Which strain along [0001] under uniaxial stress gives NbN (NiAs type) a Fermi velocity of 4.92 ×10⁵ m/s? We accept results within 0.02 ×10⁵ m/s. The calculations use GPAW with LDA. The choice is limited to -1, 0, +1 and +2 %. A run at a setting in between is not possible.

We start at -1 %. The result is 5.04 ×10⁵ m/s.

We started at an extreme setting. The value there is too high. This leaves settings on one side only. Next comes 0 %, with a result of 4.91 ×10⁵ m/s.

It is within the tolerance. So two runs were enough to reach the target.